Goal: among 10 crystals that contain zinc, one with a minimum optical phonon frequency of 38 cm⁻¹, within 3 cm⁻¹. I run r2SCAN+D3(BJ)-ATM in the unnamed code on the candidates one after the other. Here is the volume per atom of each candidate, as known from earlier work:

| candidate | volume per atom (Å³) |
|---|---|
| Zn3CdS4 (P-43m) | 20.70 |
| CdZnS2 (P-4m2) | 22.06 |
| ZnSe (P4_2/mnm) | 23.60 |
| ZnCdC2O6 (R-3) | 10.30 |
| Zn2SiSnO6 (R3) | 9.74 |
| ZnAlNO (Pmc2_1) | 10.95 |
| Zn2CdTe3 (I-4m2) | 30.27 |
| MgZn2Cd3O6 (P31m) | 13.83 |
| ZnSnO3 (R3c) | 11.18 |
| ZnCdSe2 (P-4m2) | 25.33 |

For crystals that contain zinc, earlier results suggest that when the volume per atom is larger, the minimum optical phonon frequency is mostly lower. That guides my next pick.

I started with Zn2SiSnO6 and got 113 cm⁻¹. Too high. I moved to ZnCdSe2, whose volume per atom is larger (25.33 Å³), and got 53 cm⁻¹. The linear estimate from the last two results is a volume per atom of about 29.23 Å³. The closest remaining candidate is Zn2CdTe3, at 30.27 Å³, which gives 40 cm⁻¹. Zn2CdTe3 comes out at 40 cm⁻¹, which meets the target of 38 cm⁻¹.